### Finding the biaxial strain in the (001) plane that gives C (diamond) a chosen mean nearest-neighbour distance

The task is to find the biaxial strain in the (001) plane at which C (diamond) has a mean nearest-neighbour distance of 1.5330 Å. A result within 0.0007 Å counts. We use PBE in the unnamed plane-wave code. The answer must come from the settings we can actually run. Those are -1.5, -1, -0.5 and 0 %, and only those.

Run one, at 0 %, gives 1.5465 Å.

Physics tells us that stretching a crystal usually moves its atoms apart. The value is too high, so we step to −0.5 %. The result is 1.5420 Å.

A linear estimate from the last two runs puts the target near −1.50 %. We take the closest setting we have, −1.5 %. The result is 1.5330 Å.

This is close enough. At −1.5 % we get 1.5330 Å, which meets the target. We needed three runs.